**The mean nearest-neighbour distance of Ba2HfTiO6 (Pmm2) as a function of the biaxial strain in the (001) plane**

The aim of this part is to find the biaxial strain in the (001) plane at which the mean nearest-neighbour distance of Ba2HfTiO6 (Pmm2) reaches 2.1740 Å, to within 0.0020 Å, using PET-OMat-S calculations in UPET 0.3.1. Only the settings -2.4, -1.2, 0, +1.2 and +2.4 % were available for the runs.

I started with a run at 0 %, which gives 2.1572 Å. Physics gives a clear hint here: stretching a crystal usually moves its atoms apart. With the value too low, the next setting to try was +2.4 %, and it produced 2.1739 Å. This is close enough to the target of 2.1740 Å, so the search ended after two runs.